At which biaxial strain in the (001) plane does the in-plane stress of ZnCd2HgSe4 (Cm) come to -0.6 GPa, within 0.1 GPa? This was determined from PBE calculations in the unnamed plane-wave code. Within this study, runs can be made at -2, -1, +1 and +2 % and at no other setting.

Our initial setting of +2 % gives 1.2 GPa.

At this stage the result was too high. It is known that more stretching needs more tensile stress, so -1 % was chosen next, giving -0.6 GPa. The result agrees with the target of -0.6 GPa within the tolerance, so the search stopped here.